It is to be determined at which biaxial strain in the (111) plane the density of CaS (rock salt) is 2.70 g/cm³, with a tolerance of 0.01 g/cm³. PBEsol calculations in GPAW are used for this. Only the settings -0.8, 0, +0.8 and +1.6 % are available for the runs.

A first run was made at 0 %, giving 2.67 g/cm³. It is known that stretching a crystal usually lowers its density. As the current value is too low, -0.8 % is chosen for the next run, and a value of 2.70 g/cm³ is obtained. This agrees with the target of 2.70 g/cm³ within the tolerance. The search is therefore completed, after two runs.